We sought the strain along [0001] under uniaxial stress at which Ga3InO6 (R3) had a density of 6.685 g/cm³, within 0.005 g/cm³, and answered the question with PBEsol in Quantum ESPRESSO. Only the settings -1.5, -0.75, 0, +0.75 and +1.5 % were open to calculation.

Starting at 0 %, the calculation gave 6.709 g/cm³. Because stretching a crystal usually lowers its density, and the value up to this point was too high, +1.5 % was taken as the next setting. It yielded 6.656 g/cm³. By a linear estimate through the last two points, the target lay at about +0.68 %. At +0.75 %, the nearest setting that could be used, the result was 6.683 g/cm³. It fell within the tolerance, so the search stopped at this point.